This part searches for a value of the pressure that brings the volume per atom of Al8Sn3C3 (C2/m) to 16.815 Å³. Results within 0.070 Å³ count as a match. The method is PBEsol, and the program is VASP. The calculations can only be done at 0, 2.5, 5 and 7.5 GPa.

At 0 GPa, the first run gives 17.321 Å³. So far the result is too high. Since pressure lowers the volume per atom, the next setting should be 5 GPa. The run with 5 GPa gives 16.344 Å³.

Following a straight line through the last two points, the target lies near 2.6 GPa. The next run is therefore at 2.5 GPa. It gives 16.785 Å³. The target of 16.815 Å³ is met within the tolerance. The search took three runs.